**Selection of crystals of space group P4/mmm by formation energy**

Which of 12 crystals of space group P4/mmm has a formation energy of -3.0711 eV/atom, within a tolerance of 0.0900 eV/atom? To answer this, the formation energy is computed for each candidate in turn with PBE in VASP 6.6.1. The table below gives the mean atomic mass, known in advance, for every candidate.

<table>
<tr><th>candidate</th><th>mean atomic mass (u)</th></tr>
<tr><td>BePbS2</td><td>70.08</td></tr>
<tr><td>SrCaSn2O6</td><td>46.11</td></tr>
<tr><td>LiPSe2</td><td>48.96</td></tr>
<tr><td>MnCuAg2</td><td>83.56</td></tr>
<tr><td>Y2ScAlO6</td><td>34.57</td></tr>
<tr><td>KLaNb2Se6</td><td>83.76</td></tr>
<tr><td>Mg2CdAsCl3</td><td>48.90</td></tr>
<tr><td>La2Zn8Co</td><td>78.16</td></tr>
<tr><td>Ca2ZnCdS4</td><td>48.27</td></tr>
<tr><td>LiInO2</td><td>38.44</td></tr>
<tr><td>NbCoRu2</td><td>88.49</td></tr>
<tr><td>CdSnSe2</td><td>97.27</td></tr>
</table>

The choice of candidates rests on earlier findings for crystals of space group P4/mmm, according to which their mean atomic masses and formation energies mostly increase together.

1. The first calculation concerns CdSnSe2 and yields a formation energy of -0.4540 eV/atom.
2. Since the value exceeds the target, the search turns to a crystal with a lower mean atomic mass, namely LiInO2 (38.44 u). The result is -1.3538 eV/atom.
3. Because this value is above the target, the next calculation concerns Y2ScAlO6, whose mean atomic mass is lower, at 34.57 u. It returns -3.1057 eV/atom.

This crystal is therefore the one sought, and the search concludes.